The task is to find out at which strain along [100] under uniaxial stress the volume per atom of Al2Ga3As5 (I-4m2) equals 23.23 Å³, within 0.04 Å³, using calculations with PBEsol in SIESTA 5.4.2. Only the settings -1.5, 0, +1.5 and +3 % can be used for the runs, so we have to pick from this list.

Our first run is at 0 %. It gives 23.13 Å³. The value so far is too low. Since stretching a crystal usually gives it more volume, the next run uses +3 %, and it gives 23.47 Å³. If we draw a straight line through the last two results, it hits the target at about +0.9 %. We run the nearest available setting, +1.5 %, and get 23.31 Å³. No setting hits the target of 23.23 Å³. It falls between the results for 0 % and +1.5 %, which sit next to each other, yet both miss by more than the tolerance. The nearest result comes from +1.5 %: 23.31 Å³. Drawing a straight line between the two gives an estimate of about +0.8 %.